A crystal with a wanted ionisation energy among films with (010) faces

The task is to find, among 11 films with (010) faces, a crystal whose ionisation energy is 6.37 eV within 0.09 eV. Each candidate is computed in turn with PBEsol in Quantum ESPRESSO 7.5.

The band gap of each candidate is known from earlier calculations and is listed in the table below.

```
candidate,crystal structure,film,band gap (eV)
AlGaPN(010),Cm,8.7 Å,0.81
AlGaInSb3(010),Imm2,4.4 Å,0.83
Hg2SeS(010),Cm,6.4 Å,1.16
ZnCdO2(010),Cm,8.5 Å,0.78
TiGeO4(010),Cmmm,12.9 Å,1.37
LaNbO4(010),C2/c,5.7 Å,4.23
Ga2AsP(010),Cm,5.9 Å,0.90
ZnSiS3(010),Cc,5.6 Å,1.67
ZrTiS4(010),P2_1/m,3.7 Å,1.37
GaPN2O(010),Cm,8.8 Å,2.82
Ga3As2P(010),Imm2,17.8 Å,0.82
```

Earlier results for films with (010) faces show that those with a larger band gap mostly have a higher ionisation energy. This guides the choice of the next candidate.

We begin with AlGaPN(010) and obtain 4.83 eV. As the value falls short of the target, the next candidate should have a larger band gap. This is GaPN2O(010), at 2.82 eV, which gives 7.18 eV. To bring the result down, the search picks a crystal with a smaller band gap: ZnSiS3(010) (1.67 eV). It gives 6.36 eV. That result matches the target of 6.37 eV, and the search stops after three runs.